For WSnO5 (C2), we ask which strain along [010] under uniaxial stress gives a volume per atom of 12.04 Å³, with a tolerance of 0.01 Å³, and answer it with PBEsol runs in VASP. Runs can be performed at 0, +1, +2 and +3 %, but not at any intermediate setting.

The first calculation, at 0 %, yields 11.93 Å³.

The value we have is too low, and stretching a crystal usually gives it more volume. This places the next run at +2 %, which returns 12.03 Å³. This lies within the tolerance, which completes the search.